To settle which biaxial strain in the (0001) plane yields a volume per atom of 19.4 Å³ for Mo6SbS8 (R-3), within 0.1 Å³, a series of CHGNet 0.3.0 calculations was run in the chgnet package. Runs are available at 0, +1.5, +3 and +4.5 % and at no other settings.

To begin with, a run at 0 % gives 18.9 Å³. It is known that stretching a crystal usually gives it more volume. Since the value found so far is too low, the search shifts accordingly to +1.5 %, where the result is 19.4 Å³. That is within the tolerance, so the search ends there, after two runs.